# Finding the biaxial strain in the (001) plane that gives Ni2Si (Pnma) a chosen in-plane stress

This section searches for the biaxial strain in the (001) plane that gives Ni2Si (Pnma) an in-plane stress of 7.6 GPa, within 0.9 GPa, using PET-MAD-S 1.6 in UPET. Calculations are available only at the following settings: -3, -1.5, +1.5 and +3 %.

Our first setting is +1.5 %. The result is 4.2 GPa.

The current value is too low. Since more stretching needs more tensile stress, the next setting has to lie on the side that corrects this, which is +3 %. It gives 7.7 GPa.

This meets the target within the tolerance, and the search is complete after two runs.

An interpolation between the runs puts the exact value of 7.6 GPa at about +2.96 %.